### A target volume per atom among crystals of four elements

The workflow calculates the volume per atom of 12 crystals of four elements, one at a time. It stops when a result lies within 0.6 Å³ of 12.0 Å³. The calculations use PET-OMat-S in UPET. Each candidate's mean atomic mass is available before the search starts. The values are as follows.

```
candidate            mean atomic mass (u)
Sr2VSbO6 (Pm)                       44.39
MnHgSeS (P3m1)                      91.64
Ti2Al12WMo (P4/mmm)                 43.71
ZrNb2GeO8 (Pmm2)                    39.80
ScAl2GaN4 (Cm)                      28.08
Sr2TiRuO6 (P4/mmm)                  42.02
ZrNbSiGe (Pmm2)                     71.21
ZnCu2SiS4 (I-4)                     43.60
TiCo2SnO6 (R3)                      38.04
AlGaInAs3 (P3m1)                    72.72
Al2Ga3As4P (R3m)                    59.38
Hf2TiVN4 (I4/mmm)                   63.98
```

Earlier results for crystals of four elements show that those with a higher mean atomic mass mostly have a larger volume per atom. This guides the choice of candidates.

The search begins with ZrNb2GeO8, which gives a volume per atom of 11.2 Å³. The value is too low. Sr2TiRuO6 is calculated next, because its mean atomic mass of 42.02 u is higher. The result is 12.3 Å³. This crystal meets the tolerance. The search among candidates is complete.